## Debye temperature among crystals that contain indium

The aim is to find, among 12 crystals that contain indium, one with a Debye temperature of 267.68 K within 10.00 K. Candidates are calculated one after the other with PET-OMAD-S in UPET.

The table below gives the known mean atomic mass of every candidate.

| candidate | mean atomic mass (u) |
|---|---|
| Li3In2CoO6 (C2/m) | 33.78 |
| Al4InSb5 (R3m) | 83.15 |
| AlGaIn3N5 (Cm) | 51.12 |
| AlGa3InN5 (R3m) | 42.10 |
| In2AsP (Pm) | 83.88 |
| InB7As3P5 (Cm) | 35.63 |
| In2SbAs (R3m) | 106.58 |
| ZrHfIn2 (Pmc2_1) | 124.84 |
| GaInSbAs (P3m1) | 95.31 |
| In3SbAs2 (P3m1) | 102.68 |
| Ga3InP4 (P-43m) | 55.99 |
| AlGaInP3 (P3m1) | 50.74 |

Earlier results for crystals that contain indium show that those with a higher mean atomic mass mostly have a lower Debye temperature. This trend guides the choice of candidates.

The first candidate is In3SbAs2, with a Debye temperature of 209.71 K. Being below the target, this calls for a lower mean atomic mass. GaInSbAs, at 95.31 u, gives 213.42 K. The value is too low, so we turn to In2AsP, whose mean atomic mass is lower at 83.88 u. Its result is 257.39 K. A straight line through the last two results puts the target at a mean atomic mass of about 81.21 u. Of the remaining candidates, Al4InSb5 comes nearest (83.15 u) and gives 258.53 K. With a result inside the tolerance, this is the crystal sought, found after four runs.